A worked search: mean nearest-neighbour distance across crystals that contain barium

Here we search among crystals. There are 8 crystals that contain barium to choose from. We want a mean nearest-neighbour distance of 2.35 Å (within 0.02 Å). Each calculation uses VASP 6.6.1 with PBEsol and covers one candidate. To guide the choice, we use the mean atomic mass. It is known for all candidates, as listed below.

```
candidate                  mean atomic mass (u)
BaC2 (I4/mmm)                              53.8
Ba3SrTe4 (Pm-3m)                          126.3
Ba2NiWSe6 (Fm-3m)                          99.1
BaCaAsI (Pmm2)                             94.8
BaAg2GeSe4 (I-42m)                         92.7
BaBiO3 (cubic perovskite)                  78.9
BaNi2As2 (C2/m)                            80.9
Ba4Mg2In2Si3Ge (Fmm2)                      82.0
```

We can use a trend seen in crystals that contain barium. Those with a higher mean atomic mass mostly have a larger mean nearest-neighbour distance. We begin with BaCaAsI. Its calculated mean nearest-neighbour distance is 2.95 Å. Since the value exceeds the target, the next candidate should have a lower mean atomic mass. This is BaNi2As2, at 80.9 u, which yields 2.53 Å. From a straight line through the last two results, we expect the target near a mean atomic mass of 74.9 u. Among those left, BaBiO3 is nearest, with 78.9 u. There we get 2.36 Å. We have found the crystal we were looking for. The search is over.